# Biaxial strain in the (001) plane required for a target minimum direct gap in ZnTe (zinc blende)

This entry documents a search for the biaxial strain in the (001) plane at which ZnTe (zinc blende) attains a minimum direct gap of 0.85 eV (tolerance 0.02 eV), using PBE in VASP. The search is restricted to the computed settings, namely 0, +1.2, +2.4 and +3.6 %.

At 0 %, the initial calculation yields 1.07 eV. A value that is too high at the outermost setting leaves only one direction open. This was the outcome of the first run, and the search continued with +1.2 %, which gave 0.96 eV. A linear estimate from the last two results places the target near +2.4 %. The closest setting, +2.4 %, gives 0.86 eV. This value lies within the tolerance of the target, and the search stops after three runs.

A complete list of the runs described above follows, arranged in the order of execution.

| strain (%) | minimum direct gap (eV) |
|---|---|
| 0 | 1.07 |
| 1.2 | 0.96 |
| 2.4 | 0.86 |